To find, among 13 crystals that contain gallium, the one with a Young's modulus of 214.2 GPa, within 7.0 GPa, I calculated the candidates one by one using PET-OMAD-S in UPET.

For each candidate, the formation energy is known from earlier calculations. Here they are:

| candidate | formation energy (eV/atom) |
|---|---|
| Ga3P2N (P3m1) | -0.259 |
| Sc4Al3GaN8 (Pm) | -1.501 |
| Ga5SbAs4 (Imm2) | -0.263 |
| ScTaGa2Si2 (C2) | -0.358 |
| GaIn3As2P2 (P-4m2) | -0.220 |
| GaCu7 (P2/m) | -0.037 |
| Sc2GaBiN4 (C2/m) | -0.760 |
| Al2Ga5As4P3 (R3m) | -0.382 |
| NbGaGeC (R3m) | 0.285 |
| GaP (wurtzite) | -0.397 |
| ScAl6GaN8 (P1) | -1.377 |
| GaBSbP (R3m) | -0.053 |
| GaN (P4_2/mnm) | -0.553 |

In earlier results for crystals that contain gallium, the ones with a higher formation energy mostly have a lower Young's modulus, so I picked candidates with that in mind.

My first choice was GaBSbP, and its Young's modulus turned out to be 133.5 GPa. Being too low, the result pointed to a crystal with a lower formation energy. That was GaN, at -0.553 eV/atom, with a result of 214.7 GPa. This is therefore the crystal the search was meant to find, reached after two runs.